**Searching crystals that contain aluminium for a given band gap**

The candidates are 12 crystals that contain aluminium. The goal is a band gap of 0.8 eV, within 0.2 eV. Each candidate is calculated separately with HSE06 in VASP. The crystal structures were relaxed beforehand with PBE. The search uses the known mean atomic mass of each candidate, given below.

```json
[
  {"candidate": "ScAlSi2O7", "structure": "C2", "mean atomic mass (u)": 21.8},
  {"candidate": "AlB3N4", "structure": "P3m1", "mean atomic mass (u)": 14.4},
  {"candidate": "ScAl2Ga2N5", "structure": "P1", "mean atomic mass (u)": 30.8},
  {"candidate": "LaTa2AlO8", "structure": "C2", "mean atomic mass (u)": 54.6},
  {"candidate": "Sc2Al3GaN6", "structure": "P-1", "mean atomic mass (u)": 27.1},
  {"candidate": "SrAl2S4", "structure": "Cccm", "mean atomic mass (u)": 38.5},
  {"candidate": "Al2SbAs", "structure": "R3m", "mean atomic mass (u)": 62.7},
  {"candidate": "YAlGa3In3N8", "structure": "Pm", "mean atomic mass (u)": 48.8},
  {"candidate": "Al3Ga3BiSb3As2", "structure": "Cm", "mean atomic mass (u)": 84.5},
  {"candidate": "AlGaInSb2As", "structure": "Cm", "mean atomic mass (u)": 88.3},
  {"candidate": "YAlN2", "structure": "R3m", "mean atomic mass (u)": 36.0},
  {"candidate": "AlGaPN", "structure": "R3m", "mean atomic mass (u)": 35.4}
]
```

In earlier results for crystals that contain aluminium, the mean atomic mass and the band gap mostly move in opposite directions. Candidates with a higher mean atomic mass are therefore expected to have a smaller band gap. This guides the choice.

The first calculation is for LaTa2AlO8. The band gap is 5.0 eV.

The value exceeds the target. A crystal with a higher mean atomic mass is chosen next: AlGaInSb2As, at 88.3 u. It gives 0.8 eV.

The target of 0.8 eV is met by this crystal. The search stops after two runs.